Using PBE in the unnamed plane-wave code, I look for the strain along [0001] under uniaxial stress at which Al3AsP2 (P3m1) reaches a birefringence of -0.001, within 0.003. I can run calculations only at the following settings: -3.6, -2.4, -1.2 and 0 %.

I start at -1.2 % and obtain -0.019. This is too low. A single run does not tell me the direction, so I add a run at -2.4 % and get -0.034. A straight line through the last two runs reaches the target at about +0.2 %. The nearest available setting is 0 %, which gives 0.000. This result lies within the tolerance of the target, and I stop after three runs.